For C (diamond), the biaxial strain in the (001) plane is sought at which an isotopically pure lattice thermal conductivity at 300 K of 3227.22 W/(m K) is obtained, with a tolerance of 40.00 W/(m K). All runs were carried out with PET-OMAD-S+D3(BJ) in UPET. Runs can be carried out at -2, -1, 0, +1 and +2 % and at no other settings.

The search is started at 0 %, which yields 2818.48 W/(m K). With the value too low and the direction of change not yet known, a second setting, +2 %, is tried. This gives 2421.08 W/(m K). A straight line through the last two results reaches the target at about -2.1 %. The nearest available setting, -2 %, gives 3216.47 W/(m K). Since the deviation from 3227.22 W/(m K) is within the tolerance, this setting was accepted and the search was terminated after three runs.